We search for the biaxial strain in the (001) plane that sets the mean nearest-neighbour distance of MnCo3 (P4/mmm) to 2.4449 Å within 0.0010 Å. Each run uses MACE-MPA-0 in MACE. Calculations are available only at -2, -1, 0, +1 and +2 %.

Our first run uses 0 % and returns 2.4493 Å. The result to date is too high. The next step follows from the fact that stretching a crystal usually moves its atoms apart. Setting −1 % gives 2.4444 Å. This agrees with the target within the tolerance, and the search ends. Interpolating the runs, we estimate that −0.90 % would give exactly 2.4449 Å.